### Finding the biaxial strain in the (001) plane that gives AlNi (CsCl type) a target maximum zone-centre phonon frequency without LO shift

The aim is to find the biaxial strain in the (001) plane at which AlNi (CsCl type) has a maximum zone-centre phonon frequency without LO shift of 295.1 cm⁻¹ to within 0.8 cm⁻¹, using PBE in VASP 6.6.1. Only -1.5, -0.75, 0, +0.75 and +1.5 % can be used as settings for the runs.

The first run, at 0 %, gives 290.3 cm⁻¹. The value lies below the target, so a second point at +0.75 % was calculated to fix the direction. It gives 286.5 cm⁻¹.

The last two points, joined by a straight line, meet the target at about -0.95 %. We used -0.75 %, the nearest setting, which gives 295.1 cm⁻¹. That is within the tolerance of the target, so the search stops here.

The table below summarises each run in turn, in the order carried out.

```
strain (%)  max. phonon at Γ, no LO shift (cm⁻¹)
0                                          290.3
0.75                                       286.5
-0.75                                      295.1
```